Controlling the maximum zone-centre phonon frequency without LO shift of LaCu2 (P6/mmm) with the pressure

Using VASP 6.6.1 with PBE, we search for the pressure at which the maximum zone-centre phonon frequency without LO shift of LaCu2 (P6/mmm) equals 187.1 cm⁻¹ to within 0.7 cm⁻¹. For this question, results are available only for 0, 1, 2 and 3 GPa.

A first run at 1 GPa gives a value of 182.3 cm⁻¹. This is too low, and a single run does not tell us which way to go, so we make a second run at 2 GPa. It gives 187.0 cm⁻¹. This meets the target: at 2 GPa the value is 187.0 cm⁻¹, against the target of 187.1 cm⁻¹. The search took two runs.